I wanted the biaxial strain in the (110) plane at which K2NaAlF6 (Fm-3m) has a band gap of 6.821 eV, to within 0.010 eV. To find it, I ran PBEsol in VASP. I have 0, +1, +2 and +3 % to choose from when setting up runs, and nothing in between.

Starting at 0 %, I get 7.023 eV. Since the starting setting was already an extreme one and the result was too high, I could only move in one direction. The next run, with +1 %, gives 6.928 eV. By a straight line through the two latest results the target lies at about +2.1 %. At +2 %, the closest available, I get 6.828 eV. This meets the target of 6.821 eV within the tolerance, and I stopped after three runs.